Among 10 crystals that contain calcium, we seek one with a volume per atom of 26.80 Å³ (within 0.60 Å³). Candidates are calculated singly, with MACE-MPA-0 in MACE 0.3.16, until one meets this.

The mean atomic mass is already known for every candidate and is listed in the table below.

| candidate | mean atomic mass (u) |
|---|---|
| Ba2CaZr3O9 (Cmmm) | 48.8 |
| SrCaZrSnO6 (F-43m) | 43.4 |
| Ca2ZnCdO4 (Cm) | 40.2 |
| BaCaPb2O6 (P4/mmm) | 68.8 |
| CaNb2PbO6 (P4mm) | 52.9 |
| Ca8Bi3SbO2 (Amm2) | 78.7 |
| Ca3HfTi2O9 (P-3m1) | 35.9 |
| CaLaMg4 (F-43m) | 46.0 |
| CaNi2 (cubic Laves) | 52.5 |
| CaPbB4C4 (I422) | 33.9 |

Within crystals that contain calcium, earlier calculations suggest that a higher mean atomic mass usually comes with a larger volume per atom. That tendency guides which candidate is tried next. For the first candidate, CaNi2, the volume per atom comes out at 15.46 Å³. As the result lies below the target, the next choice is BaCaPb2O6, with a higher mean atomic mass of 68.8 u. It gives 15.82 Å³. Since the value falls short of the target, the next candidate should have a higher mean atomic mass. This is Ca8Bi3SbO2, at 78.7 u, which yields 27.14 Å³. Since this agrees with 26.80 Å³, the crystal sought has been found, after three runs.